Suppose we want the density of BeTe (wurtzite) to be 5.34 g/cm³, give or take 0.01 g/cm³. What biaxial strain in the (0001) plane is needed? Calculations with PBEsol, using VASP, will tell us. Only the following settings are available for the runs: -2.25, -1.5, -0.75 and 0 %.

A first run at 0 % returns 5.14 g/cm³.

So far the value is too low. Since stretching a crystal usually lowers its density, the next setting to try is −0.75 %, which gives 5.20 g/cm³.

Using a linear estimate based on the last two runs, the target should lie at about −2.50 %. We try −2.25 %, the nearest available setting, which gives 5.34 g/cm³.

The result is close enough to the target value of 5.34 g/cm³, so no further runs are needed.